## Finding the biaxial strain in the (0001) plane at which InAlN2 (R-3m) reaches a target mean nearest-neighbour distance

The question is at which biaxial strain in the (0001) plane the mean nearest-neighbour distance of InAlN2 (R-3m) reaches 2.141 Å, within 0.001 Å. We answer it with CHGNet 0.3.0+D3(BJ) calculations in the chgnet package. Only -0.5, 0, +0.5 and +1 % are possible settings for a run here.

Run one, at +0.5 %: 2.150 Å.

We are too high at the moment. We know that stretching a crystal usually moves its atoms apart. That points to -0.5 %, which gives 2.140 Å. That lands within the tolerance around the target 2.141 Å, and we stop.